The density of CdGeP2 (I-42d) is to be brought to 4.575 g/cm³, within 0.007 g/cm³, by choosing the biaxial strain in the (001) plane. Each run is a PBEsol calculation in VASP 6.6.1. Only 0, +1.5, +3 and +4.5 % may be used as settings for the runs.

The first run, at 0 %, gives 4.627 g/cm³. So far the result is too high, and stretching a crystal usually lowers its density. This points to +3 %, where we obtain 4.527 g/cm³. Linearly, the target would lie at about +1.6 %. The closest setting available is +1.5 %. It gives 4.573 g/cm³. This is within the tolerance of the target, so the search ends here.